Target maximum zone-centre phonon frequency without LO shift among crystals of space group Cmmm

Calculations with r2SCAN in VASP 6.6.1 were made, one candidate at a time, to find which of 9 crystals of space group Cmmm had a maximum zone-centre phonon frequency without LO shift of 228.9 cm⁻¹ within 30.0 cm⁻¹. Known values of the mean atomic mass for the candidates were as follows:

```
candidate  mean atomic mass (u)
TaW                      182.39
SiGeO4                    27.45
Si3GeO8                   23.74
Sc3AlN4                   27.23
CaBrCl                    51.81
TiAl3                     32.20
TiW                      115.85
ZrSi                      59.65
ScAlIn2N4                 44.70
```

For crystals of space group Cmmm, a higher mean atomic mass had mostly gone with a lower maximum zone-centre phonon frequency without LO shift in earlier results, and this was used to decide which candidate to try.

The search began with Si3GeO8, which gave 933.3 cm⁻¹.

The value was above the target. A higher mean atomic mass was needed, and TaW, at 182.39 u, gave 194.3 cm⁻¹.

This was too low, so a crystal with a lower mean atomic mass came next: TiW, whose mean atomic mass was 115.85 u. It gave 240.3 cm⁻¹.

This one fell within the tolerance and was taken as the result of the search for 228.9 cm⁻¹.